# Nb3P (I-42m): determination of the pressure required for a specified density

The task is to find the pressure at which the density of Nb3P (I-42m) reaches 7.88 g/cm³, to within 0.04 g/cm³. Calculations with PET-OMat-S in UPET 0.3.1 are used to answer it. Only the settings 0, 5, 10 and 20 GPa are available for calculation.

At 0 GPa the result is 7.71 g/cm³. Because pressure raises the density, a value that is too low points towards 5 GPa. That setting is run next and yields 7.90 g/cm³. This meets the target of 7.88 g/cm³ within tolerance. The search is complete after two runs. For exactly 7.88 g/cm³, interpolation between the runs gives a setting of about 4.47 GPa.